The isotropic strain is varied for CsPbCl3 (cubic perovskite). The aim is a width of the top valence band of 3.31 eV, with a tolerance of 0.04 eV. The unnamed code computes each run with LDA. We can run the calculation at -3, -2.4, -1.8, -1.2, -0.6 and 0 %, and at no other setting.

At 0 %, the first run yields 2.83 eV. An extreme setting was tried first. The value there is too low. Only one direction is left open. Setting -1.2 % is run next. It yields 3.13 eV.

Draw a straight line through the last two points. It meets the target near -1.92 %. At -1.8 %, the closest setting, we get 3.28 eV. That lies within the tolerance. The search took three runs.